For Ga2PN (P-4m2), we look for the pressure that brings the volume per atom to 15.4 Å³, within 0.1 Å³. Each run uses PBE in VASP 6.6.1. We can only run calculations at 0, 2, 4 and 8 GPa, so those are the settings we have to work with.

We start at 8 GPa and get 15.0 Å³. Right now we are too low. Here the physics helps: pressure lowers the volume per atom. That points us to 2 GPa, which gives 15.7 Å³. Fitting a straight line to the last two results, we land at roughly 4.6 GPa. The closest setting is 4 GPa, and there we get 15.4 Å³. We are within the tolerance now, so we can stop. In total it takes three runs.